We determine the biaxial strain in the (010) plane for which the in-plane stress of WGeO4 (Pnna) equals -1.70 GPa within 0.10 GPa, and we do so by running PBE calculations in CP2K. For this question, the available settings are -1, -0.5, +0.5 and +1 %, and we cannot compute any values in between.

We start at +1 % and obtain 1.30 GPa. The current value is too high, and more stretching needs more tensile stress. The next setting is therefore +0.5 %. It returns 0.66 GPa. A straight line through the last two runs reaches the target at about -1.34 %. The nearest available setting is -1 %, which gives -1.67 GPa. This lies within the tolerance of the target, so the search ends after three runs.